The target is a formation energy of -1.631 eV/atom, within 0.060 eV/atom, among 11 crystals of four elements. Each candidate's formation energy is calculated in turn with revPBE+D3(BJ) in SIESTA.

Earlier calculations already give the mean nearest-neighbour distance of every candidate. They are listed below.

```
candidate           mean nearest-neighbour distance (Å)
ZnHg4Te4Se (R3m)                                   2.73
AlInSbAs (Pm)                                      2.58
Cd5HgTe3S3 (Pm)                                    2.60
SrMgTeSe (R3m)                                     2.93
Ga8Te2Se3S3 (P3m1)                                 2.47
Al8Te2Se3S3 (P3m1)                                 2.45
Cs2SnPbI6 (P4/mmm)                                 3.35
CsPbI2Br (Pmmm)                                    3.28
CsKCd2Cl6 (Fm-3m)                                  2.85
CsPbI2Br (P4/mmm)                                  3.30
ZnCd2Te2Se (P3m1)                                  2.62
```

In earlier results for crystals of four elements, the formation energy was mostly lower where the mean nearest-neighbour distance was larger. I took this as the guide for the search.

1. I started with Ga8Te2Se3S3. Its formation energy comes out as -0.573 eV/atom.
2. Above the target. SrMgTeSe has a larger mean nearest-neighbour distance, 2.93 Å, and gives -1.542 eV/atom.
3. Since the value is too high, the next choice is CsPbI2Br (Pmmm), whose mean nearest-neighbour distance is larger at 3.28 Å. The result is -1.611 eV/atom.

That meets the target of -1.631 eV/atom, and the search stops after three runs.